The search asks which of 12 crystals of three elements has a minimum optical phonon frequency of 71.32 cm⁻¹, within 6.00 cm⁻¹. The minimum optical phonon frequency is calculated with PET-OMat-S in UPET 0.3.1, one candidate at a time. Earlier calculations give the bulk modulus of each candidate, and these values are listed in the following table.

\begin{tabular}{lr}
\hline
candidate & bulk modulus (GPa) \\
\hline
FeCo6Ni (Pm) & 174 \\
MoCS (Cmc2\_1) & 217 \\
TiNi4Mo (F-43m) & 197 \\
MnFeCo2 (Cmm2) & 130 \\
Co2IN (P3m1) & 65 \\
Al5Cu3Ag2 (C2/m) & 95 \\
WMoC (R3m) & 281 \\
Zr3CN2 (I4/mmm) & 232 \\
Zr2HfNi3 (Amm2) & 141 \\
AlBO3 (R-3c) & 200 \\
W3Si4Ge2 (Fmm2) & 198 \\
Sc4InN5 (Immm) & 187 \\
\hline
\end{tabular}

Among crystals of three elements, earlier results indicate that a higher bulk modulus mostly goes with a higher minimum optical phonon frequency, so the search was steered by the bulk modulus of each candidate.

The search begins with FeCo6Ni, and the calculation gives 100.04 cm⁻¹.

Being above the target, this calls for a lower bulk modulus. The next candidate is therefore MnFeCo2, whose bulk modulus of 130 GPa leads to 27.91 cm⁻¹.

Drawing a straight line through the two most recent results places the target near a bulk modulus of 156 GPa. The nearest remaining candidate is Zr2HfNi3 (141 GPa), which yields 70.25 cm⁻¹.

That result matches the target of 71.32 cm⁻¹, so this crystal is the one that was sought.